Screening of crystals of space group Cc for a given formation energy

Calculations with PBEsol in Quantum ESPRESSO 7.5 are made for one candidate at a time to find which of 8 crystals of space group Cc has a formation energy of −1.2784 eV/atom to within 0.0300 eV/atom. The known mean atomic mass of each candidate is listed below.

```
candidate  mean atomic mass (u)
LiAgCO3                   29.14
Zn4SnS6                   52.05
GaAl3N4                   25.84
TiGeN2O                   32.90
AlGa3Sb4                  90.40
Zn4SiS6                   43.81
Zn4GeS6                   47.86
Al2Ga2CO4                 29.94
```

Among crystals of space group Cc, a higher mean atomic mass has mostly gone with a higher formation energy in earlier results, and the search uses this to choose the next candidate.

The search begins with Zn4SiS6, for which the result is −0.7221 eV/atom.

This is too high, so a crystal with a lower mean atomic mass is next: GaAl3N4, with 25.84 u. It gives −1.2716 eV/atom.

This crystal meets the target, and no further candidates need to be checked.